The aim is to find the share of B replaced by C at which Fe2B (I4/mcm) has a lattice parameter a of 5.07 Å, within 0.01 Å. Each run is a PET-OMat-S calculation in UPET 0.3.1. The choice of setting is restricted to 0, 6.25, 12.5 and 25 %.

The search begins at 6.25 %, which gives 5.05 Å. This is below the target. One run does not show which way to go, so a second run is made at 0 %. It gives 5.07 Å. This matches the target within tolerance. Two runs in total.